The question addressed by these rev-vdW-DF2 calculations in VASP is at which biaxial strain in the (001) plane the density of Tl2SnTe3 (C2/m) equals 6.922 g/cm³, within a tolerance of 0.020 g/cm³. Runs can be performed at -2.4, -1.2, 0, +1.2 and +2.4 %, and at no settings in between.

At +1.2 %, the first calculation gives a value of 6.983 g/cm³.

At this point the result is too high. It is known that stretching a crystal usually lowers its density. This points the search toward +2.4 %, where the value is 6.881 g/cm³. Both neighbouring settings, +1.2 % and +2.4 %, miss the tolerance, although the target of 6.922 g/cm³ lies between their results. The search therefore reports +2.4 % as the closest, with 6.881 g/cm³. Interpolating linearly between the two results gives an estimate of about +1.9 %.